## Progress on finding a wanted substitution energy among sulfur-doped crystals

We search 15 sulfur-doped crystals for one with a substitution energy of 3.951 eV, within 0.200 eV, and calculate the substitution energy with r2SCAN+rVV10 in the unnamed plane-wave code for one candidate at a time.

Earlier calculations provide the change in volume per atom of each candidate, listed below.

```
candidate    crystal structure                                                              defect  change in volume (%)
WMo2Te4Se2                P3m1                                           S-doped, cell of 63 atoms                  -0.6
Cd2Si2As3P                  C2                                           S-doped, cell of 32 atoms                   0.7
LiCl                      Immm  S-doped, +1.5% biaxial strain in the (110) plane, cell of 54 atoms                  -0.3
GeSe                      Pnma                                           S-doped, cell of 32 atoms                  -0.6
Sc2InN3                  P-3m1                                           S-doped, cell of 24 atoms                   4.2
CuBSe2                   I-42d                                           S-doped, cell of 32 atoms                  -1.1
InSe                       R3m                                           S-doped, cell of 28 atoms                  -0.7
CdCuAgSnSe4                I-4                                           S-doped, cell of 40 atoms                  -0.7
Ti2O                 CdI2 type                                           S-doped, cell of 27 atoms                   3.8
CaV2O6                    C2/m                                           S-doped, cell of 54 atoms                   3.7
AlBP2                     C2/m                                           S-doped, cell of 48 atoms                   0.3
CdGeP2                   I-42d                                           S-doped, cell of 32 atoms                   0.7
Si3N4                   P6_3/m                                           S-doped, cell of 42 atoms                   2.8
GeBi4Te7                 P-3m1                                           S-doped, cell of 36 atoms                  -1.0
ScVO4                 I4_1/amd                                           S-doped, cell of 36 atoms                   3.3
```

The choice follows a trend from earlier results for sulfur-doped crystals: where the change in volume per atom is larger, the substitution energy is mostly higher.

We start with S-doped AlBP2, which gives 0.891 eV. We are below the target and move to a larger change in volume per atom: S-doped ScVO4, at 3.3 %, yields 4.092 eV. This is the crystal in question, and the search ends after two runs.